## Pressure as a control on the change in volume per atom of Zn2Cd3HgTe6 (P3m1)

We ask at which pressure the change in volume per atom of Zn2Cd3HgTe6 (P3m1) reaches -9.936 %, within 0.400 %, and answer this with calculations using PET-MAD-S 1.6 in UPET. Runs are available at 1.5, 3, 4.5 and 6 GPa and at no other settings.

At 3 GPa, the first calculation yields -6.216 %.

The value lies above the target. One run alone does not reveal the direction, so we try 1.5 GPa next and obtain -3.378 %.

From the last two runs, a linear estimate gives about 5.0 GPa. The nearest setting we can use is 4.5 GPa, which yields -8.654 %.

A further step in the same direction, to 6 GPa, follows and gives -10.793 %.

The target of -9.936 % falls between the results for 4.5 GPa and 6 GPa, and no setting lies between these two. Neither result is within the tolerance. The best available choice is 6 GPa, with -10.793 %, while a straight line between the two results reaches the target at about 5.4 GPa.